Searching sheets that contain selenium for a given ionisation energy

The aim is to find, among 13 sheets that contain selenium, one with an ionisation energy of 5.65 eV (tolerance 0.04 eV). Each candidate is calculated in turn with PBE+D3 in VASP. All calculations use structures relaxed previously with PBE+D3(BJ).

For reference, here is the band gap of every candidate, taken from earlier calculations:

| candidate | form | band gap (eV) |
|---|---|---|
| Sb2Se3 | 3 layers | 0.7 |
| BiSbTe2Se | 3 layers | 0.3 |
| MgSbSe3 | 3 layers | 0.9 |
| GaSe | single layer | 2.0 |
| AlAuSe2 | 2 layers | 0.5 |
| GaInSeS | single layer | 1.4 |
| GeSnSe4 | single layer | 0.2 |
| Sb4Se3S3 | 3 layers | 0.2 |
| Bi2Te2Se | parallel, Te over Se | 0.5 |
| InSe | parallel, Se over In | 1.1 |
| BiSb3Te4Se2 | 2 layers | 0.4 |
| In3Se2S | 2 layers | 1.2 |
| InCuP2Se6 | 2 layers | 0.8 |

In sheets that contain selenium, the band gap and ionisation energy have mostly moved together in earlier results: a larger band gap, a higher ionisation energy. That is used to pick the next candidate. First candidate: In3Se2S, with an ionisation energy of 5.74 eV. Too high, so next a crystal with a smaller band gap: InSe (1.1 eV), which gives 5.64 eV. That is close enough to 5.65 eV to be within the tolerance, so this crystal is the one sought.